# Search over shear strain between [001] and [100] for a chosen mean nearest-neighbour distance of In2AsP (P-4m2)

The target was a mean nearest-neighbour distance of 2.586 Å for In2AsP (P-4m2), within 0.001 Å, reached by varying the shear strain between [001] and [100]. The calculations used SevenNet-l3i5+D3(BJ) in SevenNet. Runs were possible only at 0, +2.25, +4.5 and +6.75 %.

At +6.75 %, the first run gave 2.558 Å. The search opened at an extreme setting. The value there was under the target, so the next run moved inward to +4.5 %, which yielded 2.567 Å. A straight line through the two latest runs gave about −0.2 % for the target, so the next run was at 0 %, the closest available. It gave 2.586 Å. This was close enough to 2.586 Å to end the search. In total it took three runs.